This entry records a search for the share of Al replaced by Ga at which AlCuO2 (P6_3/mmc) attains a mean nearest-neighbour distance of 1.877 Å to within 0.001 Å, using PBEsol in VASP. For this question the available runs cover 0, 25, 50, 75 and 100 % only.

The first run, at 100 %, gives 1.882 Å. Too high at the extreme setting, so the next run moves inward. At 75 % the result is 1.877 Å. The value is close enough to the target of 1.877 Å, which ends the search after two runs.